At which pressure does CuRh (Cmmm) reach a mean nearest-neighbour distance of 2.557 Å, within 0.003 Å? We settle this with PBE calculations done in VASP 6.6.1. The calculations can be done at 0, 3, 6 and 12 GPa and at no other settings.

The search begins at 0 GPa, with a result of 2.584 Å.

Our current value was too high. Physics helps here: pressure usually brings the atoms closer together. That fixes the side of the next setting, 3 GPa, and the run there gave 2.570 Å.

Drawing a straight line through the last two results puts the target at roughly 5.8 GPa. The next run was therefore at 6 GPa, the nearest available setting, and gives 2.557 Å.

The value is within the tolerance, and we stopped the search at this point, after three runs in total.